We want the volume per atom of SnO2 (Pa-3) to be 11.288 Å³, give or take 0.030 Å³. The setting we change is the biaxial strain in the (111) plane. Each run is a CHGNet 0.3.0 calculation in the chgnet package. Keep the available settings in mind. They are -2, -1, 0, +1 and +2 %, and nothing in between.

We start at -1 %. The result is 11.401 Å³. With the value too high, we look to what we know: stretching a crystal usually gives it more volume. This points to -2 %, which gives 11.279 Å³. Good, that is within the tolerance. No more runs are needed. For exactly 11.288 Å³, we would need about -1.93 %, by interpolation between the runs.